Selecting from crystals of space group P-6m2 a crystal with a required minimum direct gap

The target is a minimum direct gap of 2.01 eV, within 0.05 eV, among 9 crystals of space group P-6m2. Calculations with r2SCAN+D3(BJ) in GPAW 26.7.0 were done for one candidate at a time. Prior to the calculations reported here, each structure was relaxed with r2SCAN.

The following table lists the known mean atomic mass of each candidate.

<table>
<tr><th>candidate</th><th>mean atomic mass (u)</th></tr>
<tr><td>RbCdHCO3</td><td>37.0</td></tr>
<tr><td>BaSb</td><td>129.5</td></tr>
<tr><td>BaP</td><td>84.2</td></tr>
<tr><td>KCdHCO3</td><td>30.4</td></tr>
<tr><td>CdAgHCO3</td><td>40.2</td></tr>
<tr><td>Ag2SnPbO4</td><td>75.7</td></tr>
<tr><td>CsCdHCO3</td><td>43.8</td></tr>
<tr><td>SiSn</td><td>73.4</td></tr>
<tr><td>BaAs</td><td>106.1</td></tr>
</table>

The choice of candidates was guided by earlier results for crystals of space group P-6m2, in which a higher mean atomic mass is mostly accompanied by a smaller minimum direct gap. For the first candidate, CsCdHCO3, the minimum direct gap is 1.21 eV. The value is below the target, so the next candidate has a lower mean atomic mass. This is KCdHCO3 (30.4 u), which gives 1.99 eV. This is close enough to 2.01 eV to meet the tolerance, so this crystal is the one that was wanted.